## Finding the strain along [0001] under uniaxial stress at which Sc2O3 (R-3c) reaches a target volume per atom

To locate the strain along [0001] under uniaxial stress at which Sc2O3 (R-3c) attains a volume per atom of 11.62 Å³ within 0.01 Å³, we performed PBEsol calculations in SIESTA at several settings. Runs are available at -2, -1, 0, +1 and +2 % and at no other setting.

A first calculation at 0 % gives a value of 11.52 Å³.

As the current result is too low and stretching a crystal usually gives it more volume, the search continues on the side this indicates, with +2 %. That run gives 11.64 Å³.

Since the results at 0 % and +2 % bracket the target, we continue at +1 %, which lies between them, and obtain 11.58 Å³.

The target of 11.62 Å³ is bracketed by the results for +1 % and +2 %, two neighbouring settings, but both remain outside the tolerance. Of the two, +2 % comes closest with 11.64 Å³. Linear interpolation suggests that the target would be met at about +1.7 %.